The task: among 12 crystals that contain barium, find a crystal with a minimum direct gap of 2.7 eV, within 0.2 eV. GPAW with HSE06@PBE calculates one candidate after another. Before these calculations, the crystal structures were relaxed with r2SCAN. The table below lists the mean atomic mass of each candidate, which is already known:

| candidate | structure | mean atomic mass (u) |
|---|---|---|
| Ba4SrSn5O15 | P4/mmm | 58.8 |
| Ba3Sn2 | P4_32_12 | 129.9 |
| Ba2YTaO6 | P4/mmm | 64.1 |
| Ba2CaWO6 | I4/m | 59.5 |
| Ba2WPbO6 | I4/m | 76.2 |
| BaSnF6 | R-3 | 46.3 |
| BaPCl | Cc | 67.9 |
| BaHfSO2 | P4/mmm | 76.0 |
| KBaI3 | P4/mbm | 111.4 |
| BaSr2Cl6 | P-6 | 58.4 |
| BaSi6N8 | Imm2 | 27.9 |
| Ba4NbInO8 | C2/m | 63.2 |

Among crystals that contain barium, a higher mean atomic mass mostly goes with a smaller minimum direct gap, as earlier results show. The search uses this to choose its candidates.

The search starts with BaPCl, whose minimum direct gap comes out as 1.7 eV. The result lies below the target. We therefore turn to BaSr2Cl6, whose mean atomic mass of 58.4 u is lower, and obtain 5.9 eV. A straight line through the last two results puts the target at a mean atomic mass of about 65.6 u. Among the crystals left, Ba2YTaO6 comes nearest with 64.1 u, and it gives 2.6 eV. That matches the target of 2.7 eV, and the search stops after three runs.